Here the task is to pick, out of 13 crystals that contain scandium, one whose elastic constant C11 is 85.9 GPa, within 10.0 GPa. Each candidate is run separately with PET-OMat-S in UPET 0.3.1.

Earlier calculations give the mean nearest-neighbour distance of every candidate, listed below.

```
candidate	structure	mean nearest-neighbour distance (Å)
ScTaSbP	P-6m2	2.62
ScTe	NiAs type	2.96
ScSb	rock salt	2.95
ScAl2GaN4	R3m	2.10
LaScGaN3	P3m1	2.30
LiLu4ScS8	F-43m	2.53
ScZrMnCo	P4mm	2.73
ScTlAg2S4	I-4	2.51
Sc2GaFe3	P6_3/mmc	2.59
Y3Sc3InN7	R3m	2.34
YSc2N3	P-3m1	2.31
Sc3TlC	Pm-3m	2.47
Sc4Al3Ru	Im-3m	2.88
```

To pick the next candidate, it helps that earlier results for crystals that contain scandium show the elastic constant C11 mostly falling as the mean nearest-neighbour distance rises: a larger mean nearest-neighbour distance tends to mean a lower elastic constant C11.

First up is ScSb, which gives 144.8 GPa.

That is too high, so a crystal with a larger mean nearest-neighbour distance comes next: ScTe, whose mean nearest-neighbour distance is 2.96 Å. It gives 88.7 GPa.

Close enough: this is the crystal that was wanted.